Calculations with PBEsol in the unnamed plane-wave code were made to find at which biaxial strain in the (100) plane the strain normal to the plane of YScInN3 (I4mm) would come to 1.196 %, with a tolerance of 0.100 %. Only the settings -2, -1, +1 and +2 % were open to calculation.

A first run was made at +2 %. It gave −1.059 %. The current result was too low. As a crystal that is stretched in a plane usually gets thinner across it, the setting was moved to +1 %, where the value came out at −0.550 %. A straight line through the two most recent runs met the target at roughly −2.4 %. Since −2 % was the nearest available setting, it was taken next. It gave 1.228 %. The result was therefore close enough to the target of 1.196 %, and no further runs were made.